## The volume per atom across crystals that contain cobalt: a search for one value

Our goal is a volume per atom of 11.575 Å³, within 0.200 Å³, among 16 crystals that contain cobalt. We compute the volume per atom of one candidate after another with PBEsol in VASP 6.6.1. The mean atomic mass is known for all candidates. The table collects it.

| candidate | structure | mean atomic mass (u) |
|---|---|---|
| Mn3Co3AsP2 | P-6 | 53.2 |
| Al6Co2Ni2CuPt | Pmm2 | 54.6 |
| Co2Ni2Pt | R3m | 86.1 |
| CoPdSiGe | Pm | 66.5 |
| Co4Se5S3 | R3 | 60.6 |
| MnCoNi2B4 | Pm | 34.3 |
| Co4CuPdPt2 | P2/m | 99.5 |
| FeCoO2 | P3m1 | 36.7 |
| FeCo3Cu3Mo | P-4m2 | 64.9 |
| LiCoSeO | R3m | 40.2 |
| FeCo | P4/nmm | 57.4 |
| FeCo3Si4 | R3 | 43.1 |
| CoCO3 | R-3c | 23.8 |
| TiNbCo4 | Pmma | 62.8 |
| HfTiTaCo9 | P4mm | 78.1 |
| CoSb2 | Pa-3 | 100.8 |

The choice follows a trend seen in earlier results for crystals that contain cobalt. Those with a higher mean atomic mass mostly have a larger volume per atom.

The first candidate is Co4CuPdPt2. It gives 12.488 Å³.

Too high. A lower mean atomic mass should help, so we try Co2Ni2Pt (86.1 u) and get 11.623 Å³.

This crystal meets the requirement, and we end the search.